### Selection from crystals that contain carbon on the basis of effective hole mass

Which of 11 crystals that contain carbon has an effective hole mass of 0.59 mₑ, within 0.08 mₑ, was determined by calculating the effective hole mass of the candidates one by one with LDA in SIESTA. All calculations were performed on geometries previously relaxed with PBEsol. Below, the band gap known from earlier calculations is tabulated for each of the candidates.

```
candidate,band gap (eV)
InBiC3N6 (R3c),2.5
AlInTeC (R3m),0.7
HfSi2C3 (P3m1),1.0
AlInC3N6 (R3c),2.3
ScInC3N6 (R3c),2.6
TiSiC2 (R3m),1.2
GeC (R-3m),0.6
TiSi3C4 (P-4m2),1.0
Si3SnC4 (Amm2),0.8
BaCO3 (Pnma),4.4
Si2PbC3 (P6_3mc),0.4
```

For crystals that contain carbon, earlier results indicate that the effective hole mass is mostly larger when the band gap is larger. This relation was applied in selecting the candidates.

1. For Si3SnC4, the first candidate, the effective hole mass was calculated as 0.46 mₑ.
2. The value being below the target, the next candidate was HfSi2C3, which has a larger band gap (1.0 eV). It gave 0.58 mₑ.

This crystal matches the target of 0.59 mₑ within the tolerance and was accordingly taken as the result of the search.